Calculations with PBEsol in VASP 6.6.1 locate the share of Se replaced by S that brings the density of PbSe (rock salt) to 7.888 g/cm³, within 0.030 g/cm³. Values exist only at 0, 25, 50, 75 and 100 %, with no intermediate settings.

A first calculation at 50 % yields 8.030 g/cm³. This is too high, and the direction is not yet known, so a second run is made at 25 %, giving 8.189 g/cm³. A straight line through the last two runs reaches the target at about 72 %, and the nearest available setting, 75 %, gives 7.869 g/cm³. This is within the tolerance of the target, and the search ends.